**A hunt through films that contain oxygen for a given electron affinity**

Among 11 films that contain oxygen, we seek one whose electron affinity is 4.556 eV, within 0.100 eV. Calculations with WC in SIESTA 5.4.2 check the candidates one at a time. Past calculations have worked out the band gap for each of these crystals. The table below collects them.

| candidate | crystal structure | film | band gap (eV) |
|---|---|---|---|
| Y2Si3N4O3(100) | P-42_1m | 11.5 Å | 1.622 |
| Y3GaO6(0001) | – | 10 Å, Ga at the surface | 3.871 |
| Mg5ZnO6(100) | – | 13 Å, Mg at the surface | 3.411 |
| ZnO(10-10) | – | 11 Å, Zn at the surface | 1.104 |
| Rh2O3(0001) | R-3c | 9.4 Å | 0.410 |
| La3B3Se2O7(010) | – | 8 Å, Se at the surface | 1.644 |
| HfTiSeO3(001) | – | 7 Å, Se at the surface | 1.281 |
| Mg3Ge2O5(001) | – | 10 Å, Ge at the surface | 1.981 |
| Ag2O(111) | Pn-3m | 8.1 Å | 0.565 |
| CrO2(001) | P4_2/mnm | 5.8 Å | 0.587 |
| Y3AlO6(0001) | – | 10 Å, Al at the surface | 4.129 |

Earlier results give a useful hint, at least for films that contain oxygen. The band gaps and electron affinities mostly move in opposite directions. So a candidate with a larger band gap likely has a smaller electron affinity.

Y3GaO6(0001) comes first. It gives 2.632 eV. To bring the value up, we need a smaller band gap. Mg3Ge2O5(001) has 1.981 eV and gives 3.026 eV. The result is below the target. We turn to a crystal with a smaller band gap: Rh2O3(0001), at 0.410 eV. Its result is 4.466 eV. This crystal is the one that was sought, and the search stops.